On the number of layers required for a given ionisation energy of HgI2 (P4_2/nmc)

Calculations with LDA, performed in GPAW, are used to determine the number of layers at which HgI2 (P4_2/nmc) attains an ionisation energy of 6.185 eV, to within 0.003 eV. The geometries were not optimised in this step, having previously been relaxed with r2SCAN+D3(BJ). The set of settings at which calculations were possible is limited to 1, 2, 3 and 5 layers.

The first calculation, at 1 layer, gives 6.324 eV.

A value that is too high at an extreme setting leaves only one direction open. Accordingly, 2 layers was examined next, and it gave 6.192 eV.

The change was in the right direction but insufficient. Continuing in the same direction, a calculation at 3 layers gives 6.185 eV.

This value meets the target of 6.185 eV within the tolerance, so no further runs are required.